The question is which of 10 crystals of the Cu3Au type reaches a net spin moment per atom of 0.52 μB to within 0.03 μB. Candidates are calculated one after another with TPSS in VASP 6.6.1. The candidates and their mean nearest-neighbour distance, as obtained in earlier calculations, are set out below.

| candidate | mean nearest-neighbour distance (Å) |
|---|---|
| VAu3 | 2.89 |
| FePd3 | 2.73 |
| MnPt3 | 2.76 |
| TiCu3 | 2.65 |
| Ni3Pt | 2.56 |
| FeNi3 | 2.48 |
| FeCo3 | 2.48 |
| TiAg3 | 2.91 |
| MnZn3 | 2.65 |
| MnNi3 | 2.49 |

Earlier results for crystals of the Cu3Au type show that those with a larger mean nearest-neighbour distance mostly have a smaller net spin moment per atom. This guides the choice of candidates.

The calculation of MnZn3, as first candidate, yields 0.65 μB. The result exceeds the target. The next candidate therefore has a larger mean nearest-neighbour distance: FePd3 (2.73 Å), which gives 1.09 μB. The outcome for FePd3 runs counter to the expected tendency. Clearly more than the mean nearest-neighbour distance matters here. The search is continued. Since the value lies above the target, TiAg3 is chosen for its larger mean nearest-neighbour distance of 2.91 Å. Its result is 0.54 μB. That identifies the crystal in question, and the search stops here.